For CsO (Immm), the static permittivity depends on the share of Cs replaced by Rb. We look for the setting that gives 6.41, within 0.08, using PBEsol in VASP 6.6.1. Runs can only be made at 0, 16.7, 50, 83.3 and 100 %.

A first calculation at 16.7 % gives 7.46. We are above the target so far. To learn which way to go, we calculate at 83.3 % as well, which gives 6.39.

That is close enough to 6.41, and we can stop here. Between the runs, an interpolation places exactly 6.41 at about 82.1 %.